Screening films that contain aluminium for a target ionisation energy

Among 12 films that contain aluminium, which one has an ionisation energy of 6.118 eV? The tolerance is 0.030 eV. Candidates are calculated one after another with PBE0@PBE in GPAW. The geometries used here come from an earlier relaxation with PBE.

For each candidate, the band gap is already available from earlier calculations. These values are collected in the following table.

| candidate | crystal structure | film | band gap (eV) |
|---|---|---|---|
| AlH3(11-20) | R-3c | 9.0 Å | 3.7 |
| Al5GaN6(10-10) | P31m | 4.7 Å | 3.8 |
| Al6Ga4As5P5(100) | – | 8 Å, P at the surface | 2.6 |
| AlGaInN3(11-20) | P3m1 | 9.9 Å | 2.6 |
| Al3As2P(11-20) | P3m1 | 8.0 Å | 2.6 |
| Al3Ga2As5(100) | Imm2 | 6.1 Å | 1.5 |
| AlBN2(11-20) | P3m1 | 8.6 Å | 4.6 |
| AlGa4P5(100) | Imm2 | 5.8 Å | 1.8 |
| Al3BP4(010) | Cm | 3.7 Å | 3.3 |
| AlGaInP3(11-20) | P3m1 | 4.0 Å | 3.5 |
| AlAs(110) | zinc blende | 10.1 Å | 2.1 |
| AlGaInAs3(010) | Imm2 | 8.3 Å | 2.4 |

Earlier results indicate a rule for films that contain aluminium. Those with a larger band gap mostly show a higher ionisation energy. The search relies on this rule. The first candidate is Al6Ga4As5P5(100). Its ionisation energy comes out as 6.156 eV. The value is above the target. The next candidate needs a smaller band gap. AlAs(110) has 2.1 eV and gives 6.099 eV. This crystal meets the requirement. The search ends after two runs.